Among 10 crystals that contain indium, we look for one with a maximum zone-centre phonon frequency without LO shift of 307 cm⁻¹, within 8 cm⁻¹. We calculate candidates one by one with PBEsol in GPAW 26.7.0.

Earlier calculations give the volume per atom of each candidate:

\begin{tabular}{lr}
\hline
candidate & volume per atom (Å³) \\
\hline
In2AsP (R3m) & 26.630 \\
In3Br2Cl (P-6m2) & 32.133 \\
Al2InAs3 (I-4m2) & 24.531 \\
GaInS3 (Cc) & 23.784 \\
GaIn2SbAs2 (I-4m2) & 28.232 \\
AlInSi (half-Heusler) & 21.506 \\
AlInP2 (P-4m2) & 22.733 \\
ScIn3N4 (P3m1) & 15.064 \\
GaInAs2 (P-4m2) & 25.480 \\
Li3In (Fm-3m) & 17.870 \\
\hline
\end{tabular}

Earlier results on crystals that contain indium point to a trend: where the volume per atom is larger, the maximum zone-centre phonon frequency without LO shift is mostly lower. This trend guides the choice. For AlInP2, our first candidate, the maximum zone-centre phonon frequency without LO shift is 414 cm⁻¹. That is too high, so we turn to a crystal with a larger volume per atom: In2AsP, with 26.630 Å³. It gives 304 cm⁻¹. With this crystal the search is complete after two runs, since it is the one we are looking for.